# Finding the share of Y replaced by Al that gives Y3InN4 (Pmmm) a target density

Calculations with r2SCAN in VASP 6.6.1 are used to find out at which share of Y replaced by Al the density of Y3InN4 (Pmmm) equals 6.1 g/cm³, to within 0.1 g/cm³. Runs are available only at the following settings: 0, 33.3, 66.7 and 100 %.

A first run is made at 66.7 %. It gives 5.7 g/cm³.
This is below the target, and a single run does not show which way to move, so a second run is made at 100 %. It gives 5.5 g/cm³.
A straight line through the last two runs reaches the target at about 0 %. The nearest available setting is 0 %, which gives 6.4 g/cm³.
From the last two runs, a linear estimate puts the target at about 33 %. The run is made at 33.3 %, the nearest available setting, and gives 6.2 g/cm³.
The search is complete after four runs, because this value is within the tolerance.